Among 12 crystals of four elements, one is sought whose transverse speed of sound equals 1.7 km/s to within 0.1 km/s. Calculations with LDA in CP2K are made for a single candidate at a time.

Each candidate's mean atomic mass is known beforehand and is given in the table below.

| candidate | structure | mean atomic mass (u) |
|---|---|---|
| CdPb2Te2S | P-3m1 | 136 |
| ZrTiCo2P2 | P-4m2 | 53 |
| TiVCN | P4/mmm | 31 |
| Al2In2As3P | Amm2 | 67 |
| ZnCd2HgSe4 | Cm | 101 |
| AlGa2InS6 | R3 | 47 |
| ZnAlGaSe4 | I-4 | 68 |
| GeAs2Te3S | R3m | 91 |
| AlGaIn2N4 | P-42m | 48 |
| Al2GaSb2As | Imm2 | 74 |
| GaBSbP | P3m1 | 58 |
| AlIn2SbAs2 | P3m1 | 88 |

The choice is guided by earlier results for crystals of four elements, in which a higher mean atomic mass usually accompanies a lower transverse speed of sound.

The first candidate is AlGa2InS6, whose transverse speed of sound comes out at 2.8 km/s. Since the result is above the target, ZnAlGaSe4 is chosen next for its higher mean atomic mass of 68 u. Its result is 2.4 km/s. A straight line through the two most recent results gives an estimated mean atomic mass of 105 u for the target. ZnCd2HgSe4, whose mean atomic mass of 101 u is the nearest available, gives 1.7 km/s. This meets the target of 1.7 km/s to within tolerance, and the search among the crystals ends.